Which biaxial strain in the (010) plane gives ScAlO3 (Pnma) a density of 4.36 g/cm³? The tolerance is 0.01 g/cm³. Runs with PBEsol in VASP settle this. Runs are available only at the following settings: -1.5, -0.75, 0, +0.75 and +1.5 %.

The first run, at +1.5 %, gives 4.22 g/cm³.

The result up to now is too low. The relevant fact is that stretching a crystal usually lowers its density. This points toward 0 %. At 0 % the value is 4.29 g/cm³.

A straight line through the two latest points reaches the target at roughly -1.50 %. The setting -1.5 % comes closest. The run there gives 4.36 g/cm³.

This is close enough to the target. No further runs are needed.